Using PBEsol in GPAW, I look for the pressure at which the lattice parameter c of Ga4CdNiBi4 (C222) equals 6.1692 Å, within 0.0070 Å. Keep in mind that the calculations cover just 0, 1.5, 3 and 4.5 GPa. Values in between were not computed.

I start at 1.5 GPa and get 6.2568 Å. The value so far is too high. Since pressure usually shortens the lattice parameters, I know which side to search on, and I try 3 GPa next. It gives 6.2127 Å. According to a linear estimate from the last two runs, about 4.5 GPa should hit the target. The nearest available choice is 4.5 GPa. It yields 6.1693 Å. That is close enough to 6.1692 Å, and the search ends.